# Finding the biaxial strain in the (0001) plane that gives SnSe2 (CdI2 type) the wanted in-plane stress

Goal: find the biaxial strain in the (0001) plane at which SnSe2 (CdI2 type) has an in-plane stress of 1.613 GPa, give or take 0.300 GPa. Method: PBE+D3(BJ) in GPAW. For this check, the available settings are -3, -1.5, +1.5 and +3 %, so the answer has to come from one of those.

At +3 % the result is 2.829 GPa. The value so far is too high. Since more stretching needs more tensile stress, the next run goes to -1.5 %, which gives -1.826 GPa. The last two runs, joined by a straight line, hit the target at roughly +1.8 %. +1.5 % is the nearest setting I can use, and it gives 1.550 GPa. That is within the tolerance, so the search stops here.